Tuning the band gap of Al4Sb3P (P-43m) by biaxial strain in the (001) plane

For Al4Sb3P (P-43m) I look for the biaxial strain in the (001) plane that brings the band gap to 0.61 eV within 0.01 eV. The runs are PBEsol calculations done in GPAW. I can only run calculations at the following settings: -3, -2, -1 and 0 %.

Beginning with −1 %, I get 0.79 eV. That is too high, and one run does not show which way to go, so I make a second run at −2 %. It gives 0.71 eV. A linear estimate from the last two runs puts the target near −3.2 %. I run at −3 %, the closest available setting, and get 0.61 eV. This meets the target of 0.61 eV within the tolerance, so no further run is needed.